In5As3P2 (C2): the share of P replaced by Sb required for a given lattice parameter a

Calculations with PET-MAD-S 1.6 in UPET were used to find the share of P replaced by Sb at which In5As3P2 (C2) has a lattice parameter a of 13.46 Å, within 0.03 Å. Runs can only be carried out at the following settings: 0, 25, 50, 75 and 100 %.

First, a run at 50 % was made, giving 13.75 Å. Too high a value was obtained, and one run does not show which way to go. A second run at 100 % gave 14.00 Å. The step took the value further from the target, so 25 %, on the opposite side, was tried next. It gave 13.61 Å. The last step went the right way but not far enough, so 0 %, further on, was run next. It gave 13.46 Å. With this result the target of 13.46 Å is reached within the tolerance, and the search was ended after four runs.